So here's the problem: for Si3GeO8 (C2/m), what biaxial strain in the (100) plane gives an effective electron mass of 0.393 mₑ, to within 0.005 mₑ? We'll work it out with PBE calculations in VASP. The set of possible runs is limited to -3, -1.5, 0, +1.5 and +3 %.

So first we try 0 %. That gives 0.417 mₑ. That's over the target, and a single run doesn't show the direction. So we try +3 %, and that gives 0.366 mₑ. If we draw a straight line through the last two runs, it reaches the target at about +1.4 %. The nearest setting we can use is +1.5 %, and that gives 0.391 mₑ. This is close enough to the target of 0.393 mₑ, and we can stop.